## Which biaxial strain in the (0001) plane gives K2SnBiAsS6 (P3) the mean nearest-neighbour distance we want?

The task is to find the biaxial strain in the (0001) plane at which K2SnBiAsS6 (P3) has a mean nearest-neighbour distance of 2.567 Å, within 0.001 Å. I use r2SCAN in VASP 6.6.1 for the calculations. For this exercise, runs are possible at 0, +1, +2 and +3 % only.

I start at +3 % and get 2.590 Å. The value so far is too high. Since stretching a crystal usually moves its atoms apart, I know which side to search on, and I try +2 % next. It gives 2.582 Å.

According to a linear estimate from the last two runs, about +0.1 % should hit the target. The nearest available choice is 0 %. It yields 2.566 Å. This meets the target of 2.567 Å within the tolerance, and the search stops.

Here are all of these runs in one table, in the order I carried them out.

```
strain (%)	mean nearest-neighbour distance (Å)
3	2.590
2	2.582
0	2.566
```